Finding the biaxial strain in the (0001) plane that gives ZnPbBiCl (P-6m2) a target strain normal to the plane

To find the biaxial strain in the (0001) plane that brings the strain normal to the plane of ZnPbBiCl (P-6m2) to 0.349 % (within 0.070 %), I ran a series of rev-vdW-DF2 calculations with VASP 6.6.1. You can't pick an arbitrary value here. Runs are possible only at -2, -1, +1 and +2 %.

I started at −2 %, which gives 0.660 %. The value so far is too high. Since a crystal that is stretched in a plane usually gets thinner across it, the next setting to try is −1 %, and that gives 0.304 %. The result is within the tolerance around the target, which ends the search after two runs.